Which of 10 crystals of space group Pmm2 has a Debye temperature of 614 K, within 10 K? We calculate the Debye temperature for one candidate at a time with SevenNet-l3i5 in SevenNet 0.13.0. Each candidate's volume per atom, taken from earlier calculations:

| candidate | volume per atom (Å³) |
|---|---|
| LuYZrTa | 24.812 |
| Al4NiRh2Ir | 13.424 |
| VWCN | 9.703 |
| Cu3Pd3Sn2 | 15.621 |
| Sr2ZrHfO6 | 14.554 |
| Au3Pd3Sn2 | 17.986 |
| CuIrW2 | 14.692 |
| Co2Ni2CuPd3 | 12.674 |
| Ag3Pd3Sn2 | 17.678 |
| TaWCN | 10.697 |

In crystals of space group Pmm2, a larger volume per atom tends to come with a lower Debye temperature. Earlier results show this, and it steers the next pick.

Ag3Pd3Sn2 is tried first. Its Debye temperature is 198 K. Since the value is too low, the next candidate has a smaller volume per atom. That is VWCN, with 9.703 Å³. Its result is 620 K. This is the crystal we looked for.